For PdPtGe2 (Pmc2_1), the goal is a volume per atom of 15.41 Å³ within 0.06 Å³, and the share of Ge replaced by Si that gives it is sought through PBEsol calculations in VASP. Only the settings 0, 25, 50, 75 and 100 % were available for the runs.

The search begins at 75 %, with a result of 15.04 Å³. Since the value is below the target and a single run gives no direction, a second run follows at 100 %, giving 14.72 Å³. According to a straight line through the two latest runs, the target should be met near 46 %. The nearest setting, 50 %, gives 15.37 Å³. With this value inside the tolerance, the search stops after three runs.

The complete set of runs, in the order in which they were made, is given in the table below.

| share replaced (%) | volume per atom (Å³) |
|---|---|
| 75 | 15.04 |
| 100 | 14.72 |
| 50 | 15.37 |